# MnNi2Ge (Heusler): the pressure needed for a target change in volume per atom

Target: a change in volume per atom of -1.24 %, within 0.20 %, for MnNi2Ge (Heusler). Setting varied: pressure. Method: PBEsol in GPAW 26.7.0. Calculations are available only at 2.5, 5, 7.5 and 10 GPa.

A first calculation at 10 GPa returns -4.62 %.

Since the first run sat at the edge of the available settings and fell short of the target, the search can move in one direction only. 5 GPa comes next and yields -2.46 %.

By a linear estimate the target lies at about 2.2 GPa. The run at 2.5 GPa, the nearest setting, gives -1.27 %.

This meets the target: at 2.5 GPa, the value is -1.27 %, after three runs.

For reference, the full set of runs follows in chronological order.

```
pressure (GPa)  change in volume (%)
10                             -4.62
5                              -2.46
2.5                            -1.27
```